The aim is to find the share of Sn replaced by Ge that brings the formation energy of Si5Sn3 (Pm) to 0.1266 eV/atom, with a tolerance of 0.0050 eV/atom. Runs were done with PBE in GPAW 26.7.0. Runs can only be performed at the following settings: 0, 33.3, 66.7 and 100 %.

A first calculation was made at 66.7 %, giving 0.0724 eV/atom.

This is too low, and from one run the direction to go is not known, so a second run is made at 0 %. It gives 0.1235 eV/atom.

With this, the tolerance is satisfied and the search was stopped.